**Finding the biaxial strain in the (0001) plane that gives GaN (wurtzite) a set strain normal to the plane**

At which biaxial strain in the (0001) plane does GaN (wurtzite) reach a strain normal to the plane of 0.373 %, within 0.070 %? PBE calculations in SIESTA answer this. The search is restricted to the settings -1.5, -0.75, +0.75 and +1.5 %.

The first run, at +0.75 %, gives -0.323 %. Value too low. Since a crystal that is stretched in a plane usually gets thinner across it, next: -1.5 %, giving 0.699 %. A linear estimate puts the target at about -0.78 %, so -0.75 % is next and gives 0.333 %. This lies within the tolerance. Done after three runs.